**Finding the right share of Se replaced by Te for a chosen lattice parameter a in Sb4Se3S3 (P2_1/m)**

The goal is a lattice parameter a of 11.379 Å for Sb4Se3S3 (P2_1/m), give or take 0.009 Å. The question is what share of Se replaced by Te gets there. We use PBE+D3(BJ) calculations in VASP to find out. Runs were possible at a fixed set of settings only. These were 0, 16.7, 66.7, 83.3 and 100 %.

At 66.7 %, the calculation gives 11.329 Å. This falls short of the target. A single run cannot show the trend, so we test 16.7 %. It gives 11.178 Å.

Draw a straight line through the last two points. It reaches the target near 83 %. At 83.3 %, the nearest option, the result is 11.380 Å. That is within the tolerance, and the search ends.

The table below lists every run described above, in the order they were made.

| share replaced (%) | a (Å) |
|---|---|
| 66.7 | 11.329 |
| 16.7 | 11.178 |
| 83.3 | 11.380 |